This section searches for the biaxial strain in the (0001) plane that brings the density of Li2TaNbO6 (R-3) to 6.12 g/cm³, within 0.02 g/cm³. All runs use MACE-MPA-0 in MACE. We can only run the calculations at -4.5, -3, -1.5 and 0 %.

At −1.5 %, our first run yields 5.89 g/cm³. So far the result is too low. We know that stretching a crystal usually lowers its density. This points to −3 %, which yields 6.00 g/cm³. A straight line through the last two runs reaches the target at about −4.6 %. The nearest available setting is −4.5 %, which gives 6.12 g/cm³. This lies within the tolerance of the target, so the search ends after three runs.